Aim of this series: pick out, from 11 crystals that contain oxygen, a crystal with a volume per atom of 16.144 Å³ within 0.300 Å³, calculating one candidate at a time with MACE-MPA-0 in MACE. Candidates, with their mean atomic mass already known:

```
candidate           mean atomic mass (u)
CdGeO3 (R-3)                       46.61
Ba2ZnCdSe2O2 (Pm)                  80.30
BaCaWPbO6 (I-4)                    66.44
Y6WO12 (R-3)                       47.86
La2ScFeO6 (P4/mmm)                 47.46
SrZrSO2 (P4/mmm)                   48.58
CuHgC2O6 (R-3)                     38.42
LaYTi2O6 (P-3m1)                   41.95
MgZn2O3 (I4/mmm)                   33.84
Ba3HfTi2O9 (P-3m1)                 55.35
SrZrHfPbO6 (F-43m)                 66.05
```

Guide for the choice: in earlier results for crystals that contain oxygen, those with a higher mean atomic mass mostly also had a larger volume per atom. A first calculation on CuHgC2O6 gave a volume per atom of 11.155 Å³. To bring the value up toward the target, a higher mean atomic mass was tried: Ba3HfTi2O9, at 55.35 u, which gave 13.673 Å³. From a straight line through the last two points, the target lay at a mean atomic mass of about 71.96 u. BaCaWPbO6, at 66.44 u, was the closest match left, and it gave 15.099 Å³. Since the value was too low, the next candidate needed a higher mean atomic mass. Ba2ZnCdSe2O2, at 80.30 u, was run and gave 24.287 Å³. Stopped the search after four runs. The results and the search rule placed the mean atomic mass of the wanted crystal between 66.44 u and 80.30 u. No remaining candidate had a mean atomic mass in that range. The closest was BaCaWPbO6, with 15.099 Å³.